Which of 12 crystals of four elements has a density of 3.644 g/cm³, within 0.300 g/cm³? The density is calculated for one candidate at a time, with r2SCAN in the unnamed code. We already have the mean atomic mass for all candidates:

| candidate | structure | mean atomic mass (u) |
|---|---|---|
| SiGeN2O | P2_1 | 28.95 |
| Sr2HfTiO6 | Pmm2 | 49.76 |
| Na2SrCdSb2 | Pmc2_1 | 81.59 |
| Si4Ge3Pb4C5 | Pm | 76.19 |
| ZnPb2Se2S | I-4m2 | 111.63 |
| NiPt7Si7Ge | Pm | 105.84 |
| Cu5SbAsO10 | P1 | 39.67 |
| Hg6TeSe3S2 | P2 | 136.01 |
| Li2Al2SeS3 | C2 | 30.37 |
| Zr4In2BO | P-3m1 | 77.67 |
| TiTa8NbMo2 | P-1 | 148.36 |
| Li2Mg4CoAu | R-3m | 45.88 |

For crystals of four elements, earlier results help. When the mean atomic mass is higher, the density is mostly higher as well. The choice follows this trend.

The first candidate is Sr2HfTiO6. Its density comes out at 6.314 g/cm³. That is too high. So a crystal with a lower mean atomic mass comes next: SiGeN2O, whose mean atomic mass is 28.95 u. It gives 3.752 g/cm³. This is within the tolerance. It is the crystal we were looking for.